# Finding a crystal with a set elastic constant C11 among crystals that contain oxygen

The question was which of 12 crystals that contain oxygen has an elastic constant C11 of 194 GPa, within 7 GPa. We calculated the elastic constant C11 for one candidate at a time with PBEsol in the unnamed plane-wave code.

Earlier calculations had given the formation energy for every candidate, as shown in the following table.

```
candidate	formation energy (eV/atom)
Ba2RuPbO6 (P4/mmm)	-1.77
MgZnCuO3 (P3m1)	-1.48
BaSr2CaSb2O (I4mm)	-1.61
MgSnO3 (R32)	-2.15
YInCO (P6_3mc)	-1.17
ZrZnO3 (R-3)	-2.57
MgZnO2 (P3m1)	-2.06
Sr2VReO6 (Fm-3m)	-2.52
MgSiO3 (R-3)	-2.82
CuScO2 (R-3m)	-2.41
YInO3 (R3c)	-2.60
ZnIn2SnO6 (R3)	-1.60
```

We used a trend from earlier results for crystals that contain oxygen: those with a higher formation energy mostly have a lower elastic constant C11.

1. A first calculation for ZrZnO3 gave 289 GPa.
2. The value was above the target. We moved to a higher formation energy and took MgZnO2 (−2.06 eV/atom), which gave 198 GPa.

This was the crystal we were looking for, so the search ended after two runs.